## Finding the biaxial strain in the (100) plane at which GeSn3O8 (Immm) reaches a target band gap

At which biaxial strain in the (100) plane does the band gap of GeSn3O8 (Immm) reach 0.60 eV, within 0.01 eV? Calculations with vdW-DF-C09 in SIESTA answer this. The crystal structures had been relaxed beforehand with r2SCAN. Calculations can be done at 0, +0.5, +1 and +1.5 % and at no other setting.

Starting at 0 %, the result is 0.72 eV.

A value that is too high at the outermost setting leaves a single direction open. The search therefore continues with +0.5 % and obtains 0.67 eV.

By a linear estimate from the last two runs, the target lies at about +1.20 %. The next run is at +1 %, the nearest available setting, and gives 0.64 eV.

The last two runs, joined by a straight line, point to about +1.67 %. At +1.5 %, the nearest setting available, the result is 0.60 eV.

With this value the target of 0.60 eV is met, and no further run is needed.

Every run described above is included in the table below, which keeps the order in which the runs were made.

| strain (%) | band gap (eV) |
|---|---|
| 0 | 0.72 |
| 0.5 | 0.67 |
| 1 | 0.64 |
| 1.5 | 0.60 |